The mean nearest-neighbour distance of ZrTi2Pb3O9 (P4mm) was calculated with MACE 0.3.16 at the MACE-MPA-0 level for several values of the biaxial strain in the (001) plane, until a value of 2.045 Å was reached within 0.001 Å. The search is limited to the values 0, +0.75, +1.5 and +2.25 %, at which calculations can be performed.

The first calculation, performed at 0 %, yielded 2.041 Å.

The value obtained so far was too low. Since stretching a crystal usually moves its atoms apart, the search moved to +0.75 %, which gave 2.045 Å.

Agreement within the tolerance was thereby reached after two runs, and the search was ended.